Finding the biaxial strain in its plane that gives MoO3 (single layer) the wanted ionisation energy

We look for the biaxial strain in its plane at which MoO3 (single layer) has an ionisation energy of 8.555 eV, within 0.009 eV, and run PBEsol calculations in Quantum ESPRESSO to find it. We can run the calculations only at -1.5, -0.75, 0, +0.75 and +1.5 %.

Starting at 0 %, we obtain 8.468 eV.

The value is too low. With only one run we cannot tell the direction, so a second run at −0.75 % follows and gives 8.424 eV.

The linear estimate from the last two runs points to about +1.48 %, so we run the nearest setting, +1.5 %, and get 8.559 eV.

With this result inside the tolerance, the search is complete.

For reference, the next table shows each run from this page in the order in which it was made.

```
strain (%),ionisation energy (eV)
0,8.468
-0.75,8.424
1.5,8.559
```